This entry finds the share of Sr replaced by La at which the density of Sr2Bi (I4/mmm) reaches 7.2 g/cm³, within 0.1 g/cm³. Calculations with SevenNet-0 in SevenNet 0.13.0 supply each value. Only the settings 0, 25, 50, 75 and 100 % are available for this search.

A first run at 100 % returns 7.8 g/cm³. The first result, from a setting at the end of the range, lies above the target. The remaining settings all lie on one side, and the search picks 50 % from them. This run returns 6.5 g/cm³. By a linear estimate from the last two runs, the target lies at about 77 %. At the nearest setting, 75 %, the result is 7.2 g/cm³. This meets the target of 7.2 g/cm³ within the tolerance, so no further run follows.